For HfSi5N8 (I-4), we look for the strain along [001] under uniaxial stress that gives a minimum direct gap of 3.31 eV within 0.01 eV. The minimum direct gap is calculated with PBEsol, using SIESTA. For this question, the set of allowed settings is fixed: -1.6, -0.8, 0, +0.8 and +1.6 %.

Starting at -0.8 %, the calculation gives 3.38 eV.

The value is above the target. With only one run we cannot tell which way to move, so we try 0 %. The result is 3.36 eV.

The linear estimate from the last two runs is about +2.00 %. At +1.6 %, the nearest available setting, the result is 3.31 eV.

This meets the target: at +1.6 %, the result is 3.31 eV.